For RhRu (P2/m) we ask which biaxial strain in the (010) plane gives a mean nearest-neighbour distance of 2.6631 Å within 0.0020 Å. The answer comes from a series of PBE calculations carried out in SIESTA. Only 0, +0.75, +1.5 and +2.25 % can be chosen as settings for a run.

We begin with +0.75 %, which gives 2.6505 Å.

At this point the value is too low. Recall that stretching a crystal usually moves its atoms apart. Following this, we move to +1.5 %, which gives 2.6624 Å.

With this, we are within the tolerance of the target, and no further runs are needed.